Out of 13 crystals of three elements, which one has a density of 8.37 g/cm³, within 0.30 g/cm³? We calculate density one candidate at a time with PET-OMAD-S in UPET.

The table below gives the mean atomic mass for all candidates, known in advance.

```
candidate     structure  mean atomic mass (u)
ScNbTe3             R-3                104.13
AgInTe2           I-42d                119.47
Al4GeC2             R3m                 29.23
Al5BN6               R3                 19.15
Ta4VC5             R-3m                 83.48
Al5GaN6          P4/mmm                 24.06
HfTi2N3          I4/mmm                 52.71
Ge2Sb2Se5            Cm                 87.07
Na2CrO4            Cmcm                 23.14
ZrPdSn     half-Heusler                105.45
AlB2P3             Imm2                 23.59
LaIrP            I4_1md                120.70
TaVSe5              P-1                 89.54
```

In crystals of three elements, the trend from earlier results is that the density is mostly higher where the mean atomic mass is higher. We'll let that guide the choice.

1. First up is Al5GaN6: 4.71 g/cm³.
2. Too low. Next is Ta4VC5, whose mean atomic mass is higher at 83.48 u, and it gives 13.19 g/cm³.
3. A straight line through the last two results puts the target at a mean atomic mass of about 49.71 u. The closest remaining candidate is HfTi2N3, at 52.71 u, and it gives 8.65 g/cm³.

This crystal fits, and the search ends after three runs.